Using PBE in VASP 6.6.1, we calculate the net spin moment per atom of one candidate at a time, looking among 11 crystals of space group Immm for one that gives 1.01 μB within 0.04 μB. Here is the volume per atom for each candidate, as found in earlier calculations.

| candidate | volume per atom (Å³) |
|---|---|
| La3Co4Ge4 | 19.13 |
| La3Ga9Ni2 | 19.51 |
| NaAlFe3Si | 14.73 |
| Zr12Mn5Bi | 20.27 |
| Lu6InCo2 | 23.43 |
| Ti5MnSn5 | 19.60 |
| Fe2CoPt | 12.78 |
| MgMn3F8 | 12.95 |
| Y12Co5Bi | 24.87 |
| Hf2TiSe6 | 22.67 |
| Hf3VFe2Si6 | 14.50 |

Earlier results for crystals of space group Immm show that those with a larger volume per atom mostly have a smaller net spin moment per atom. We can use this to guide our choice.

The first candidate is Fe2CoPt, and its net spin moment per atom comes out as 1.95 μB. We are above the target, so we go to La3Co4Ge4, whose volume per atom of 19.13 Å³ is larger. This gives 0.00 μB. From a linear estimate through the last two points, the target lay near a volume per atom of 15.84 Å³. The nearest candidate left was NaAlFe3Si, with 14.73 Å³. Its result was 1.01 μB. We are now close enough to the target of 1.01 μB, and this crystal is the one we wanted.